Finding a crystal with a set bulk modulus among crystals that contain magnesium

Task: among 10 crystals that contain magnesium, find one with a bulk modulus of 50.84 GPa ± 0.90 GPa. Each candidate is calculated separately with PET-OMAD-S in UPET 0.3.1.

The mean nearest-neighbour distance of each candidate is known from earlier calculations:

| candidate | structure | mean nearest-neighbour distance (Å) |
|---|---|---|
| Mg2CdPt | P6_3/mmc | 2.6909 |
| MgWH2O5 | P-1 | 1.5442 |
| MgHgTe2 | I-42d | 2.7953 |
| Mg3ZnHg2Se6 | P3m1 | 2.5566 |
| MgAlSi | P4/nmm | 2.6420 |
| Mg3Cd4Se5S2 | R3m | 2.5520 |
| Lu2Mg3Sc | P-3m1 | 3.1326 |
| MgAg6Cl8 | Fm-3m | 2.6200 |
| Mg6HgTe7 | R3m | 2.7896 |
| Mg3CdTe4 | Cm | 2.7884 |

Guide for the choice: in earlier results for crystals that contain magnesium, the bulk modulus was mostly lower where the mean nearest-neighbour distance was larger.

The first candidate is Mg6HgTe7, with a bulk modulus of 40.14 GPa. Below the target. Next is Mg3Cd4Se5S2, whose mean nearest-neighbour distance is smaller at 2.5520 Å, with a result of 50.78 GPa. It meets the target 50.84 GPa, and the search ends with this crystal.